At which volume per atom does the pressure of Os (Pm-3m) come to −26.8 GPa, within 2.0 GPa? This is determined here with PBEsol calculations carried out in VASP. Only the settings 15.56, 16.223, 16.857 and 18.154 Å³ are available for the runs.

The initial run is made at 16.857 Å³ and gives −10.3 GPa. So far the value is too high. Since a smaller volume means a higher pressure, the next setting should lie on the side that corrects this, and 18.154 Å³ was chosen. It gave −25.7 GPa. This is close enough to the target to end the search, which took two runs in total.